My goal was to find, among 8 crystals of space group I4mm, one whose formation energy comes to -1.65 eV/atom within 0.06 eV/atom. I ran MACE-MPA-0 calculations in MACE for one candidate at a time.

The table below lists the mean nearest-neighbour distance of each candidate, which I took from earlier calculations.

| candidate | mean nearest-neighbour distance (Å) |
|---|---|
| EuPtGe3 | 2.6498 |
| CoNiRu | 2.5323 |
| AlCoPt | 2.5135 |
| YZnPt | 2.8706 |
| TiNbVN3 | 2.0639 |
| MoSiGe | 2.6207 |
| SrTi2PbO6 | 2.0435 |
| CaCuSnO4 | 2.0660 |

Earlier results for crystals of space group I4mm show that those with a larger mean nearest-neighbour distance mostly have a higher formation energy, so I used that to guide my choice. I began with MoSiGe and found a formation energy of -0.30 eV/atom. The result exceeded the target, and a candidate with a smaller mean nearest-neighbour distance was chosen, CaCuSnO4 at 2.0660 Å. This gave -1.68 eV/atom. That makes this the crystal I was after, matching -1.65 eV/atom closely enough.